The question here is at which biaxial strain in the (001) plane the mean nearest-neighbour distance of Zn2SiGeN4 (P2_1) reaches 1.8327 Å, within 0.0004 Å. We'll answer it with LDA calculations in VASP. Keep in mind that the choices are -0.5, 0, +0.5 and +1 %. We can't do a run at any other setting.

The first run, at 0 %, gives 1.8299 Å. The value so far is too low, and we know that stretching a crystal usually moves its atoms apart. That points us to +1 %, which gives 1.8356 Å. From a straight line through the last two runs, the target should be around +0.49 %. We run at +0.5 %, the nearest available setting, and get 1.8327 Å. We can stop here. At +0.5 % the value is 1.8327 Å, which meets the target of 1.8327 Å, after three runs.